# Finding a crystal with a set shear modulus among crystals of space group P3m1

Which of 14 crystals of space group P3m1 has a shear modulus of 28.09 GPa, within 3.00 GPa? Candidates are calculated one at a time, using PET-OMAD-S in UPET. The table lists the formation energy for each candidate. The values come from earlier calculations.

```
candidate    formation energy (eV/atom)
AgAuI2                           −0.139
In6As5P                          −0.195
Sn2PbSe2S                        −0.477
ZnCd2TeS2                        −0.497
ZrTiNbN3                         −1.686
GaIn2SbP2                        −0.108
Al2GaIn3As6                      −0.269
Al3Ga2BP6                        −0.341
Ta2Nb2CN                         −0.784
MgZn2TeSe2                       −0.733
Ga3P2N                           −0.259
TiMoC                            −0.555
ZrHf3Al2C2                       −0.726
In4SbAs3                         −0.148
```

The choice is guided by earlier results for crystals of space group P3m1. There, a higher formation energy usually means a lower shear modulus.

The search starts with TiMoC. The result is 70.42 GPa. The value lies above the target. A candidate with a higher formation energy is needed. GaIn2SbP2, at −0.108 eV/atom, gives 22.43 GPa. A straight line through the last two results points to a formation energy of roughly −0.161 eV/atom. Among those left, In4SbAs3 is nearest with −0.148 eV/atom. Its result is 21.70 GPa. The rule of thumb fails for In4SbAs3. The result moved away from the target. The formation energy is only a partial guide. A lower formation energy is needed, and In6As5P (−0.195 eV/atom) is calculated next, returning 26.37 GPa. This is the crystal sought. The search ends.